I searched for the share of Mg replaced by Zn at which the density of MgO (rock salt) comes to 5.8 g/cm³, with a tolerance of 0.2 g/cm³, running PET-OMat-S in UPET 0.3.1. For this I'm restricted to runs at 0, 25, 50, 75 and 100 %.

First I tried 25 %. That gives 4.3 g/cm³. The value is below the target, and with a single point I can't tell the direction, so I tried 50 % next, which gives 5.1 g/cm³. Fitting a straight line to the last two points puts the target near 72 %, so I ran the closest available setting, 75 %, and got 5.9 g/cm³. This is close enough to 5.8 g/cm³, so no further runs were needed.

To sum up, here is each run in the sequence I carried them out:

```
share replaced (%)  density (g/cm³)
25                              4.3
50                              5.1
75                              5.9
```